We next determine the strain along [010] under uniaxial stress that gives Zn6TeSe3S2 (Cm) a minimum direct gap of 0.689 eV, within 0.010 eV, through a series of LDA calculations in GPAW. Before the calculations reported here, each structure was relaxed with PBEsol. Runs are available at -3.6, -2.4, -1.2 and 0 % and at no other settings.

The first run, at 0 %, gives 0.951 eV. Because the first run was already at a limit of the range and came out too high, the remaining choices all fall on one side. -2.4 % was next in line and produced 0.794 eV. Following a straight line through the two most recent runs, we expect the target around -4.0 %. At -3.6 %, the nearest available setting, we obtain 0.694 eV. This is within the tolerance of the target value, so the search ends here after three runs.